### The Fermi velocity of Ir (fcc) as a function of pressure

To pin down the pressure at which Ir (fcc) had a Fermi velocity of 8.056 ×10⁵ m/s, within 0.020 ×10⁵ m/s, a series of TPSS runs was made in Quantum ESPRESSO. Before these calculations, the crystal structures had been relaxed with r2SCAN. Only a fixed set of settings was available for the simulations: 0, 4, 8 and 12 GPa.

The search began at 0 GPa, which gave 7.939 ×10⁵ m/s.

Since the first run, at one end of the settings, had landed too low, the remaining candidates all lay on one side of it. The calculation at 4 GPa followed and returned 8.053 ×10⁵ m/s.

This result fell within the tolerance, so no further runs were needed. In all, the search took two runs.